The aim is to find the biaxial strain in the (0001) plane at which AlGa5N6 (P3m1) has a strain normal to the plane of −0.836 %, within 0.080 %. Method: MACE-MPA-0 in MACE. The search is limited to -2.4, -1.2, +1.2 and +2.4 %, as runs at other settings are not possible.

Starting at +1.2 % gives −0.416 %.

The value so far is too high. Since a crystal that is stretched in a plane usually gets thinner across it, the next setting is +2.4 %. It gives −0.854 %.

This meets the target of −0.836 % within the tolerance, and the search ends after two runs.